Lattice parameter c of BaSrPb2S6 (I-42m) as a function of pressure

The runs below seek the pressure at which BaSrPb2S6 (I-42m) has a lattice parameter c of 11.40 Å, within 0.01 Å. All of them were carried out with PET-OMAD-S in UPET. Calculations in this data set can be run only at 0, 1, 2 and 3 GPa, and no intermediate settings are available.

A first calculation at 0 GPa returns 11.57 Å. The result up to here was too high. Given that pressure usually shortens the lattice parameters, the appropriate next setting was 2 GPa, and it gave 11.43 Å.

The previous step was in the right direction but too small. A run further on, at 3 GPa, returns 11.36 Å. No available setting gives a result within the tolerance of the target. The two neighbouring settings 2 GPa and 3 GPa bracket 11.40 Å, and the closer of them, 2 GPa, gives 11.43 Å. A straight line between their results would reach the target at about 2.4 GPa.

Each run mentioned in this section appears in the table below, arranged in the order of execution.

```
pressure (GPa),c (Å)
0,11.57
2,11.43
3,11.36
```